My goal was a band gap of 1.64 eV for In2SeS (single layer), within 0.03 eV, by adjusting the biaxial strain in its plane. I did the calculations in FLEUR at the WC level. The atomic positions and cells were taken from a prior PBE relaxation. Any run I do has to be at one of -2, -1, 0, +1 and +2 %, as no other settings are possible.

The first calculation was at 0 %. It came out at 1.49 eV. Since the value was too low and one run says nothing about the direction, I checked +2 % too and found 1.17 eV. The last two runs, joined by a straight line, point to about −0.9 %. I went with −1 %, the closest I could do, which gave 1.65 eV. That falls within the tolerance, so I did not need further runs. It took three runs in all.

For reference, this table lists every run from above in the order it was made.

| strain (%) | band gap (eV) |
|---|---|
| 0 | 1.49 |
| 2 | 1.17 |
| −1 | 1.65 |